Among 14 crystals of space group P-4m2, we look for one with a Debye temperature of 325.23 K, to within 10.00 K. Candidates are calculated one after another with vdW-DF-cx in SIESTA.

From earlier calculations, the mean nearest-neighbour distance of every candidate is known. The values are:

| candidate | mean nearest-neighbour distance (Å) |
|---|---|
| AlTlSb2 | 2.7549 |
| GaAgTe2 | 2.6983 |
| In2SbP | 2.6695 |
| Al2SbAs | 2.5516 |
| HfSnC2 | 2.1798 |
| AgGaS2 | 2.3738 |
| Si3Sn | 2.4563 |
| SiSnC2 | 1.9996 |
| Al3CuP2Se2 | 2.4000 |
| Si3Ge | 2.3915 |
| GeSnPb2 | 2.8293 |
| In2AsP | 2.6052 |
| HfSiC2 | 2.0020 |
| GaTlSb2 | 2.7559 |

Within crystals of space group P-4m2, earlier results show that candidates with a larger mean nearest-neighbour distance mostly have a lower Debye temperature. The next candidate is chosen accordingly.

1. For AlTlSb2, the first candidate, the calculated Debye temperature is 188.90 K.
2. The value is below the target. The next candidate, Si3Sn, has a smaller mean nearest-neighbour distance of 2.4563 Å and yields 406.01 K.
3. Linear estimate: mean nearest-neighbour distance about 2.5674 Å. Nearest remaining candidate: Al2SbAs, 2.5516 Å. Result: 319.55 K.

The tolerance is met, and the search ends with this crystal.